## In-plane stress of GaNi5P (P4/mmm) as a function of biaxial strain in the (100) plane

We want the biaxial strain in the (100) plane that brings the in-plane stress of GaNi5P (P4/mmm) to −2.577 GPa. A deviation of up to 0.500 GPa is accepted. The runs use LDA, in CP2K. Runs are only possible at -1.6, -0.8, +0.8 and +1.6 %.

We start at −1.6 %. The result is −6.036 GPa. The result so far is too low. Physics gives a guide here: more stretching needs more tensile stress. Following it, we choose +0.8 % and obtain 2.584 GPa. On a straight line through the last two results, the target lies at about −0.64 %. At −0.8 %, the nearest available setting, we get −2.877 GPa. That lies within the tolerance. The search is complete after three runs.